Among 13 crystals of space group Pnma that contain oxygen, I looked for one with a mean nearest-neighbour distance of 2.119 Å within 0.020 Å, calculating the mean nearest-neighbour distance with PET-OMat-S+D3(BJ) in UPET 0.3.1 for one candidate at a time. The mean atomic mass of each candidate is already known and is listed in the table below.

```
candidate	mean atomic mass (u)
CaSnO3	41
HgO	108
LuCrO3	55
SbOF	52
SbBrO	73
Mg2SiO4	20
TaVO5	45
SrZnO2	46
CO2	15
LaScO3	46
La2TiO5	51
Li3NbO4	22
NbPO5	29
```

Earlier results for crystals of space group Pnma that contain oxygen show that those with a higher mean atomic mass mostly have a larger mean nearest-neighbour distance. I used this trend to guide the choice of candidates.

I started the search with LaScO3, whose mean nearest-neighbour distance came out as 2.157 Å.

The result lies above the target, which calls for a lower mean atomic mass. I took CaSnO3, at 41 u, and its calculation gave 2.130 Å.

With this result inside the tolerance, I identified this crystal as the one sought.